At which biaxial strain in the (001) plane does Pd3Pt3Si2Ge (Amm2) reach a mean nearest-neighbour distance of 2.472 Å, within 0.001 Å? PET-OMat-S calculations in UPET answer this. The search is restricted to the settings -2.4, -1.2, 0, +1.2 and +2.4 %.

A first run at 0 % yields 2.466 Å.

Stretching a crystal usually moves its atoms apart. With the value too low, the search moves to +1.2 %, which gives 2.469 Å.

A straight line through the last two runs reaches the target near +2.4 %. The nearest available setting, +2.4 %, gives 2.472 Å.

This lies within the tolerance. Done after three runs.